## Selecting one of the crystals of space group Imma by its band gap

The question is which of 14 crystals of space group Imma has a band gap of 2.46 eV, within 0.10 eV. I calculate the band gap with PBE in VASP 6.6.1, one candidate at a time. The crystal structures were relaxed beforehand with PBEsol.

The mean atomic mass of each candidate is known in advance, as listed here.

```
candidate  mean atomic mass (u)
PdMoS4                     55.1
PdReS4                     70.1
BaGe2SnO7                  46.7
ZnCdSnO4                   51.5
PdWS4                      69.8
BaZrGe2O7                  44.2
FeCo                       57.4
ZnCdSiO4                   38.6
Ge2SiN4                    32.8
InCuAg                     95.4
YAlO3                      32.8
ScAlN2                     25.0
SnSeS                      76.6
NiCuO4                     31.0
```

Earlier results for crystals of space group Imma show that those with a higher mean atomic mass mostly have a smaller band gap. This relation guides the choice among the candidates.

The first calculation, for PdReS4, gives a band gap of 0.00 eV.

Below the target, so next comes Ge2SiN4, whose mean atomic mass is lower at 32.8 u. It gives 2.41 eV.

This is the crystal I was looking for, so the search ends here.